**Lattice parameter a of MgTi2O5 (Cmcm) as a function of share of Ti replaced by Zr**

This section searches for the share of Ti replaced by Zr that gives MgTi2O5 (Cmcm) a lattice parameter a of 3.79 Å, with a tolerance of 0.01 Å. All runs use HSE06, as implemented in the unnamed plane-wave code. The available settings are limited to 0, 25, 50, 75 and 100 %.

The search begins at 75 %, with a result of 3.92 Å. The result is too high. With only one point the direction is unknown, so the next run is at 50 %, giving 3.86 Å. A straight line through the two latest runs meets the target at roughly 21 %. The next run is therefore at 25 %, the nearest available setting, giving 3.79 Å. This meets the target of 3.79 Å within the tolerance, and no further runs are needed.